### K2Li3GaO4 (P2_1/c): the biaxial strain in the (001) plane that gives a chosen density

The density of K2Li3GaO4 (P2_1/c) is to be brought to 3.20 g/cm³, within 0.01 g/cm³, by choosing the biaxial strain in the (001) plane. The calculations use UPET with PET-OMat-S+D3(BJ). Calculations can be done at -1.6, -0.8, 0, +0.8 and +1.6 % and at no other setting.

At 0 %, the first run gives 3.17 g/cm³. It is known that stretching a crystal usually lowers its density. With the current value too low, the search continues at -1.6 %, which yields 3.24 g/cm³.

A straight line through the last two runs reaches the target at about -0.69 %. The nearest setting available is -0.8 %, which gives 3.20 g/cm³. This agrees with 3.20 g/cm³ to within the tolerance, and the search is complete.